To find the pressure at which SiGe2Sn (Pmm2) has a minimum optical phonon frequency of 74.7 cm⁻¹, within 0.4 cm⁻¹, a series of PET-MAD-S 1.6 calculations was run in UPET 0.3.1. Only the settings 0, 1, 2, 3 and 4 GPa were available for the runs.

A first calculation at 0 GPa returns 76.6 cm⁻¹.

The opening run sat at one end of the available settings, and the value it produced was too high. The remaining candidates all lie on one side, so 2 GPa comes next. Its result is 72.3 cm⁻¹.

According to a straight line through the previous two runs, the target lies at about 0.9 GPa. At 1 GPa, the setting closest to this, the calculation gives 74.5 cm⁻¹.

This meets the target of 74.7 cm⁻¹ within the tolerance, so the search stops after three runs.